### Search for a target effective electron mass among crystals of 5 elements

The search covers 11 crystals of 5 elements, with the goal of an effective electron mass of 0.381 mₑ to within 0.060 mₑ. Candidates are calculated one by one with PBE as implemented in SIESTA 5.4.2. The atomic positions and cell shapes were optimized in advance with another method, PBEsol. From earlier calculations, the minimum direct gap is known for every candidate. The values are shown below.

```
candidate              minimum direct gap (eV)
CsLiTaNbO6 (R3m)                          2.74
ZnBeCd4Te4Se2 (P3m1)                      0.52
Ba3SrZr2Hf2O12 (I4mm)                     3.32
MgCdCu4Si2Se8 (Pm)                        0.76
CsKAgSbCl6 (P4/nmm)                       2.13
MgAl3GaCdO8 (R3m)                         3.20
NaTaNbAgO6 (R3)                           2.82
LiTaNbHO6 (R3)                            3.21
ZrHfSn2Pb4O12 (Amm2)                      2.30
BaSrZrPbO6 (F-43m)                        2.40
ZnCdGeSnO6 (R3)                           1.68
```

In earlier results for crystals of 5 elements, those with a larger minimum direct gap mostly had a larger effective electron mass. The search relies on this trend when choosing candidates.

Starting with ZnCdGeSnO6, the search obtains an effective electron mass of 0.188 mₑ. Because the last result is too low, the search moves to a crystal with a larger minimum direct gap, namely CsKAgSbCl6 (2.13 eV). The result is 0.354 mₑ. Since this result is within the tolerance of the target value, the search among the candidates is complete.